Finding a target minimum direct gap among crystals that contain nitrogen

The aim is to find, among 12 crystals that contain nitrogen, one with a minimum direct gap of 4.19 eV, within 0.10 eV. Candidates are calculated one by one with PBE0@PBE in GPAW. Geometries were taken from a prior relaxation with PBE+D3(BJ). The mean atomic mass of each candidate is already known and is listed below.

```
candidate  structure  mean atomic mass (u)
AlB3N4          Imm2                    14
ZrBrN           Pmmn                    62
SiPbN2          P3m1                    66
Sn2BrN        Pmn2_1                    83
AlBN2          P-3m1                    16
LiAsNF           R3m                    29
BiAsN2F2        C2/c                    58
NbAlBr2N2         Pm                    51
InB7N8          Cmm2                    19
AlB3PN3           Cm                    17
GaB3PN3           Cm                    22
GaB5P2N4        Amm2                    20
```

The choice follows a trend seen in earlier results for crystals that contain nitrogen: where the mean atomic mass is higher, the minimum direct gap is mostly smaller.

First calculated: ZrBrN, at 3.76 eV. To bring the value up, NbAlBr2N2 is taken next, with a lower mean atomic mass of 51 u. It gives 3.98 eV. Too low. The next choice is LiAsNF, whose mean atomic mass is lower at 29 u. It yields 4.24 eV. It matches the target of 4.19 eV. Search complete after three runs.